The task: find one of 10 crystals of space group I-4m2 whose density is 4.81 g/cm³, within 0.08 g/cm³. We calculate candidates one by one with AM05 in SIESTA. The mean atomic mass of every candidate is already known. The table lists it.

```
candidate   mean atomic mass (u)
AlGa2As3                    65.2
SnBi2Te2S2                 122.3
SnAs2Te2S2                  84.0
AlGa2N3                     34.7
ZrTiO4                      33.8
Ga5AsP4                     54.7
Al2In3As5                   77.3
Ga2InN3                     49.4
TiGeO4                      30.7
Al2InN3                     35.1
```

Among crystals of space group I-4m2, a higher mean atomic mass mostly goes with a higher density, as earlier results show. This guides our next pick. Candidate one is Ga2InN3. The calculation gives 6.37 g/cm³. Above the target. Next comes ZrTiO4, with a lower mean atomic mass of 33.8 u. It gives 4.38 g/cm³. The linear estimate gives a mean atomic mass of about 37.2 u. Of the crystals left, Al2InN3 lies nearest, at 35.1 u. We get 4.83 g/cm³. This crystal fits the target of 4.81 g/cm³. We end the search here.